## Tuning the in-plane stress of WMo2 (CdI2 type) by biaxial strain in the (0001) plane

The task is to find the biaxial strain in the (0001) plane for which the in-plane stress of WMo2 (CdI2 type) equals 4.7 GPa, allowing 0.5 GPa. Runs are done with LDA in GPAW 26.7.0. The available settings are -1, -0.5, +0.5 and +1 %. No runs are possible between or beyond them.

Starting at +0.5 % gives 2.2 GPa. +1 % next, because the value is too low and more stretching needs more tensile stress. Result: 4.5 GPa. That meets the target of 4.7 GPa within tolerance. No further runs needed.